We are looking among 10 crystals that contain cadmium for one with a shear modulus of 28 GPa, give or take 1 GPa. Candidates are calculated one by one with PET-OMat-S in UPET 0.3.1. From earlier calculations, the candidates have the following values of mean nearest-neighbour distance:

| candidate | mean nearest-neighbour distance (Å) |
|---|---|
| MgZn3Cd2O6 (P3m1) | 2.026 |
| Mn3Cd2Te5 (R3m) | 2.769 |
| CdCuSe2 (R3m) | 2.481 |
| Mg4CdSe4S (Imm2) | 2.572 |
| ZnCd4Te4Se (R3m) | 2.756 |
| ZnCd2HgS4 (Pc) | 2.465 |
| ZnCdO2 (R3m) | 2.049 |
| Cd7Ag (Fm-3m) | 3.135 |
| MgZnCd2Te4 (Cm) | 2.764 |
| CdSnPbSe3 (Cm) | 2.908 |

For crystals that contain cadmium, earlier results point to a trend: as the mean nearest-neighbour distance goes up, the shear modulus mostly goes down. So a larger mean nearest-neighbour distance suggests a lower shear modulus, and we pick accordingly.

Starting with Mg4CdSe4S, we get a shear modulus of 16 GPa. We fell short, so the next pick has a smaller mean nearest-neighbour distance. That is ZnCdO2, with 2.049 Å, giving 28 GPa. This is the crystal we were looking for, so the search stops after two runs.